**Finding a crystal with a set band gap among crystals of two elements**

The search covers 12 crystals of two elements, looking for a band gap of 2.43 eV within 0.10 eV. I calculated the band gap for one candidate at a time, with LDA in GPAW 26.7.0. The structures were not relaxed with the same method. That step had been done with HSE06 beforehand.

Before starting, we already had the mean atomic mass for all candidates, given in the following table.

| candidate | structure | mean atomic mass (u) |
|---|---|---|
| MgSe | P4_2/mnm | 52 |
| ZnS | P6_3mc | 49 |
| SnO2 | P6_222 | 50 |
| ZnS | P4_2/mnm | 49 |
| MgTe | P4_2/mnm | 76 |
| PbS2 | Fd-3m | 90 |
| ZrO2 | I4_1/amd | 41 |
| WO3 | P6/mmm | 58 |
| MgC2 | P4_2/mnm | 16 |
| ZnS | rock salt | 49 |
| In2S3 | Cc | 65 |
| BeS | P4_2/mnm | 21 |

Earlier results for crystals of two elements show that those with a higher mean atomic mass mostly have a smaller band gap. That gives a sensible way to choose which candidate to try.

The first candidate is PbS2, and its band gap comes out at 0.38 eV.

Too low, so the next choice is a crystal whose mean atomic mass is lower. That is WO3, at 58 u, and it comes out at 0.55 eV.

This is less than the target, which points toward a lower mean atomic mass. BeS, with 21 u, gives 4.52 eV.

From a linear estimate based on the last two results, a mean atomic mass of about 40 u is needed. Among the remaining crystals ZrO2, at 41 u, is nearest to that. It gives 3.85 eV.

This is more than the target, which points toward a higher mean atomic mass. MgSe, with 52 u, gives 2.37 eV.

That is close enough to 2.43 eV, so the search stops with this crystal.